This section seeks, among 12 crystals that contain oxygen, one whose effective electron mass is 0.792 mₑ within 0.030 mₑ. Each candidate is calculated in turn with LDA in SIESTA 5.4.2. Relaxed structures were taken from a prior step with PBEsol.

Listed in the following table is the minimum direct gap of each candidate, as obtained in earlier calculations.

```
candidate           minimum direct gap (eV)
ScIn3O6 (R3)                            2.2
MgSc2O4 (R3m)                           3.2
HfO2 (P2_1/c)                           3.9
SrHf2SnO6 (P4/mmm)                      2.8
AlGa2InO6 (Cm)                          2.2
MgZn2O3 (Cmc2_1)                        1.6
CaLi2PbO4 (I-42m)                       1.7
Mg2ZrHfO6 (P4/mmm)                      1.1
Zr2HfO6 (P-3m1)                         3.6
AlGaHgO4 (R3m)                          0.6
HfTi2O6 (P-3m1)                         1.7
SrZrAl2O6 (P4/mmm)                      2.3
```

For crystals that contain oxygen, earlier results indicate that a larger minimum direct gap usually comes with a larger effective electron mass. The search uses this as a guide. First, Mg2ZrHfO6 is calculated, giving an effective electron mass of 0.238 mₑ. With the value too low, SrHf2SnO6 follows, having a larger minimum direct gap of 2.8 eV. It gives 0.628 mₑ. According to a linear estimate from the last two results, the target lies at a minimum direct gap of about 3.5 eV. Among those left, Zr2HfO6 is nearest (3.6 eV) and gives 0.806 mₑ. The tolerance is satisfied, which identifies this crystal as the one the search was looking for.